## Searching among crystals of space group Amm2 for a given formation energy

Among 10 crystals of space group Amm2, which one has a formation energy equal to -0.6148 eV/atom, to within 0.0700 eV/atom? We answer this by calculating the formation energy of candidates in turn, using PBEsol in VASP 6.6.1.

We begin with the mean nearest-neighbour distance of each candidate, known from previous calculations and set out below.

| candidate | mean nearest-neighbour distance (Å) |
|---|---|
| MgZn | 2.6824 |
| ReSnO5 | 1.8942 |
| ZnCuSn4O10 | 2.0063 |
| MnFe2Co3P3 | 2.1980 |
| V3Mn3Sn2 | 2.4302 |
| Ta2VRu3Si3 | 2.4728 |
| Zr2HfTi2NbN6 | 2.1504 |
| In5Ag3Sn3Sb | 2.8582 |
| Cu4Hg2GeSnS8 | 2.3197 |
| HfWO5 | 1.9084 |

Earlier results for crystals of space group Amm2 show that those with a larger mean nearest-neighbour distance mostly have a higher formation energy. We use this to guide the choice.

We begin with In5Ag3Sn3Sb, and its formation energy is found to be 0.0165 eV/atom.

That is too high, so we turn to a crystal with a smaller mean nearest-neighbour distance: MgZn, whose mean nearest-neighbour distance is 2.6824 Å. It gives -0.0406 eV/atom.

Since the value is too high, we choose Ta2VRu3Si3, with a smaller mean nearest-neighbour distance of 2.4728 Å, and obtain -0.6141 eV/atom.

This is the crystal that meets the target of -0.6148 eV/atom, and we stop after three runs.